Crystals that contain germanium: locating a crystal with a prescribed mean nearest-neighbour distance

To identify a crystal with a mean nearest-neighbour distance of 2.102 Å (tolerance 0.010 Å) among 9 crystals that contain germanium, PBE calculations were run in the unnamed plane-wave code for one candidate at a time. Known values of the mean atomic mass for all candidates were as follows.

```
candidate	mean atomic mass (u)
SiGe3 (C2/m)	61.5
HfTi2Ge3O9 (P4mm)	42.4
Si7Ge4Sn (Cm)	50.5
ZnGeP2 (R3m)	50.0
ZrHfGe2O6 (P4/mmm)	51.1
Ta2Si4Ge5C (P3m1)	70.8
NiPdSiGe (Pm)	66.5
Ni4SiGe3 (R3)	60.1
Ge3Sn5 (Cm)	101.4
```

Among crystals that contain germanium, earlier results showed that the mean nearest-neighbour distance was mostly larger where the mean atomic mass was higher, and candidates were chosen accordingly.

The initial candidate, Ni4SiGe3, gave a mean nearest-neighbour distance of 2.410 Å. The next candidate, HfTi2Ge3O9, was chosen for its lower mean atomic mass of 42.4 u, because the previous value was too high. It gave 1.960 Å. A linear estimate from the two most recent results put the target near a mean atomic mass of 48.0 u. The closest remaining candidate was ZnGeP2, with 50.0 u, which yielded 2.338 Å. No further candidate was calculated. Taken together, the results and the search rule indicated mean atomic mass between 42.4 u and 50.0 u for the wanted crystal, yet no untried candidate had a value there. Of all the results, that of HfTi2Ge3O9 came closest, with 1.960 Å.